We want to find the pressure at which the mean nearest-neighbour distance of Os (hcp) comes to 2.658 Å, to within 0.001 Å, and use PBEsol calculations in the unnamed plane-wave code for this purpose. The calculations can only be run at the following settings: 0, 1.5, 3, 4.5 and 6 GPa.

At 0 GPa, the starting point, the result is 2.669 Å. As pressure usually brings the atoms closer together, and the present value is too high, the search moves towards 3 GPa. With this setting we obtain 2.664 Å. A straight line through the last two runs reaches the target at about 6.6 GPa. The nearest setting available is 6 GPa, which gives 2.658 Å. This agrees with the target within the tolerance, which concludes the search.